I searched for the strain along [110] under uniaxial stress that gives YPdBi (half-Heusler) a minimum optical phonon frequency of 115.9 cm⁻¹, accepting a deviation of 0.5 cm⁻¹. All runs used PET-MAD-S 1.6 with UPET. Please keep in mind that only 0, +1, +2 and +3 % can be computed. Intermediate settings are not accessible.

At 0 %, the calculation gives 126.8 cm⁻¹.

An extreme setting was used first, and the value it produced is too high. The remaining options are all on one side, so the next run is at +2 %, with the result 119.8 cm⁻¹.

A straight line through the last two runs reaches the target at about +3.1 %. The nearest available setting is +3 %, which gave 115.9 cm⁻¹.

That is close enough to the target of 115.9 cm⁻¹, and the search concludes after three runs.